At which pressure does the band gap of Al4GaAsP4 (R3m) come to 1.968 eV, within 0.009 eV? This was determined from HSE06+D3(BJ) calculations in the unnamed code. All structures were relaxed with r2SCAN before these calculations were carried out. Runs can only be performed at the following settings: 0, 2, 4, 6 and 8 GPa.

A first calculation was made at 0 GPa, giving 2.081 eV. 2 GPa was taken next, giving 2.035 eV. This follows because the first run, made at an extreme setting, was too high, so only settings on one side were left. A linear estimate from the last two runs puts the target at about 4.9 GPa. The closest setting available, 4 GPa, was used and gives 1.990 eV. The last step went the right way but not far enough, so 8 GPa is tried next. It gives 1.905 eV. Since the target falls between the values obtained at 4 GPa and 8 GPa, a run at 6 GPa was made, giving 1.947 eV. Neither 4 GPa nor 6 GPa gives a result within tolerance, although the target of 1.968 eV lies between them and no setting exists in between. The nearer of the two is 6 GPa, at 1.947 eV. Interpolating linearly, the target would be reached at about 5.0 GPa.